### How I picked one of the films that contain boron for its net spin moment per atom

I wanted to find, among 10 films that contain boron, one with a net spin moment per atom of 0.47 μB give or take 0.02 μB. Each candidate was calculated in turn with PBEsol in Quantum ESPRESSO 7.5.

I collected the density of states near the Fermi level of the candidates from earlier calculations in this table:

```
candidate          crystal structure                    film  DOS within 0.2 eV of the Fermi level (states/eV per atom)
Fe3Co2Ni5B10(010)                  –  7 Å, Co at the surface                                                       0.56
MnFeB2(010)                   Pmc2_1                   4.0 Å                                                       0.76
Fe2B(101)                     I4/mcm                   6.4 Å                                                       0.80
Mn2Al3B10(11-20)                   –  8 Å, Mn at the surface                                                       0.32
Fe3Ni5Pd2B10(010)                  –  7 Å, Pd at the surface                                                       0.44
MnB(001)                        Pnma                   8.1 Å                                                       0.66
FeNiB2(010)                     Amm2                   5.7 Å                                                       0.53
Cr2AlB2(100)                    Cmmm                   4.4 Å                                                       0.82
Mn2Fe3Ni5B10(010)                  –  7 Å, Mn at the surface                                                       0.55
Fe2MoB4(001)                    Immm                   6.3 Å                                                       0.57
```

For films that contain boron, earlier results show that those with a higher density of states near the Fermi level mostly have a larger net spin moment per atom, so I used that to guide the choice.

1. I began with Mn2Al3B10(11-20). Its net spin moment per atom comes out at 0.29 μB.
2. That is too low. The next candidate has a higher density of states near the Fermi level. It is Fe3Ni5Pd2B10(010), at 0.44 states/eV per atom, and it gives 0.08 μB.
3. That result for Fe3Ni5Pd2B10(010) goes against the trend, so the density of states near the Fermi level alone doesn't decide it. I continued from this point. To bring the value up, Fe2MoB4(001) is chosen for its higher density of states near the Fermi level (0.57 states/eV per atom). Result: 0.47 μB.

This is the one, and the search ends here.